### Dependence of the mean nearest-neighbour distance of Ge4Sn (R3m) on biaxial strain in the (010) plane

The aim is to find the biaxial strain in the (010) plane for which Ge4Sn (R3m) has a mean nearest-neighbour distance of 2.515 Å, to within 0.002 Å. Calculations with GFN1-xTB, carried out in tblite 0.8.0, serve this purpose. Only the settings -1.2, 0, +1.2 and +2.4 % are accessible to calculation.

The first run, at 0 %, gives 2.504 Å. It is known that stretching a crystal usually moves its atoms apart. As the value at this stage is too low, the search proceeds to +2.4 %, which gives 2.525 Å.

A linear estimate based on the last two results places the target near +1.3 %. The run is therefore made at +1.2 %, the closest available setting, and yields 2.515 Å. This value lies within the tolerance, and the search concludes.